Calculations with PET-OMAD-S in UPET are used to find the pressure at which the Grüneisen parameter of ZnSe (zinc blende) comes to 0.694, within 0.007. For this question, results can be obtained at 0, 1, 2 and 3 GPa only.

A first run was made at 0 GPa, giving 0.740. Since the first run, at an extreme setting, gave a value that was too high, the settings on one side only are left. The next run is made with 2 GPa, giving 0.695. The result lies within the tolerance of the target, and no further runs are made. In total, two runs were required.